This section describes how I searched 12 crystals that contain nitrogen for a longitudinal speed of sound of 6.839 km/s (within 0.080 km/s), computing the longitudinal speed of sound for each candidate in turn with PET-OMat-S in UPET. The mean atomic mass of each candidate is already known and is listed in the following table.

| candidate | mean atomic mass (u) |
|---|---|
| Ta2W4CN5 (Cm) | 98 |
| Al8SiCS2N4 (Amm2) | 24 |
| ZrTiN (Pmn2_1) | 51 |
| Nb3V2N5 (C2/m) | 45 |
| ScAl2Ga3N6 (Cm) | 33 |
| Sc3Ga2N5 (Immm) | 34 |
| Cr3GaN (Pm-3m) | 48 |
| Al6P5N (P31m) | 28 |
| ZrHf3N2 (Amm2) | 109 |
| Ca6SiGeN2 (Fm-3m) | 37 |
| Zr3HfN4 (R-3m) | 64 |
| TiCr3N4 (Pm-3m) | 32 |

For crystals that contain nitrogen, earlier calculations show that the longitudinal speed of sound mostly falls as the mean atomic mass rises: a higher mean atomic mass usually comes with a lower longitudinal speed of sound. This guided my choice.

For the first candidate, ScAl2Ga3N6, the calculation gives 7.896 km/s. Because this is too high, I picked Zr3HfN4 next, with a higher mean atomic mass (64 u). The calculation yields 6.870 km/s. This crystal is therefore the one I was looking for.